Adjusting the pressure to obtain a chosen Fermi velocity for Fe2GeP (P-6m2)

The aim of this part is to find the pressure at which the Fermi velocity of Fe2GeP (P-6m2) reaches 2.34 ×10⁵ m/s, to within 0.01 ×10⁵ m/s, using revTPSS calculations in VASP 6.6.1. The crystal structures used here had already been relaxed with PBEsol before these calculations were carried out. Only the settings 0, 2.5, 5, 7.5 and 10 GPa were available for the runs.

I started with a run at 0 GPa, which gives 2.28 ×10⁵ m/s.
A value below the target was obtained in the first run, which used a setting at one end of the range. The search is therefore continued on the one remaining side, with 5 GPa. The result is 2.34 ×10⁵ m/s.
This value is sufficiently close to the target, and so no further runs were needed.